**The longitudinal speed of sound of crystals that contain hafnium and the search for a specified value**

The task is to identify which of 12 crystals that contain hafnium has a longitudinal speed of sound of 5.99 km/s, within 0.10 km/s. The longitudinal speed of sound is calculated with PBEsol in the unnamed code, one candidate at a time. For all candidates, the mean atomic mass is available in advance, as shown below.

| candidate | structure | mean atomic mass (u) |
|---|---|---|
| HfWSi | I4mm | 130.1 |
| HfTiN | Pmn2_1 | 80.1 |
| Hf2TiSiO8 | I-4m2 | 46.7 |
| ZrHfC2 | P4/mmm | 73.4 |
| Hf2AlN | R-3m | 99.5 |
| HfTiC2 | P4/nmm | 62.6 |
| HfTi3CN3 | P4mm | 47.0 |
| Zr2HfC | P6_3/mmc | 93.2 |
| Ca3ZrHf2N6 | C2/m | 54.4 |
| Hf2WCN2 | P3m1 | 96.8 |
| HfTa | Cmmm | 179.7 |
| HfSnO3 | cubic perovskite | 69.0 |

Earlier results for crystals that contain hafnium show that those with a higher mean atomic mass mostly have a lower longitudinal speed of sound. This guides the choice of candidates.

1. The search begins with HfTi3CN3, which gives 8.26 km/s.
2. As the result exceeds the target, the next candidate should have a higher mean atomic mass. Hf2AlN, at 99.5 u, is chosen and yields 5.16 km/s.
3. Drawing a straight line through the two most recent results, one expects the target at a mean atomic mass of roughly 85.4 u. Among those left, HfTiN (80.1 u) is nearest, and its result is 5.98 km/s.

This crystal therefore meets the target of 5.99 km/s, and the search concludes after three runs.